### Searching crystals that contain boron for a target band gap

Using rSCAN in GPAW, we calculated the band gap for one candidate at a time in order to find which of 8 crystals that contain boron reaches 2.794 eV within 0.100 eV. The crystal structures used in these calculations had previously been relaxed with r2SCAN+rVV10. The mean atomic mass of every candidate is known in advance and is given in the following table.

| candidate | mean atomic mass (u) |
|---|---|
| InBN2 (P-62m) | 38.4 |
| B2PN (Amm2) | 16.7 |
| InBN2 (P-6m2) | 38.4 |
| B2PN (Pm) | 16.7 |
| ScBN2 (P-62m) | 20.9 |
| GaBN2 (P-62m) | 27.1 |
| AlBN2 (P-6m2) | 16.5 |
| BN (P6_3/mmc) | 12.4 |

For crystals that contain boron, previous calculations indicate that those with a higher mean atomic mass mostly have a smaller band gap, and the next candidate was chosen on this basis.

The search started with ScBN2, yielding 0.000 eV. Since the value was too low, BN was calculated next, its mean atomic mass of 12.4 u being lower. The result was 4.065 eV. A linear estimate based on the two latest results puts the target near a mean atomic mass of 15.1 u. The nearest remaining candidate is AlBN2, with 16.5 u, which yielded 2.869 eV. This crystal thus satisfies the target of 2.794 eV and concludes the search.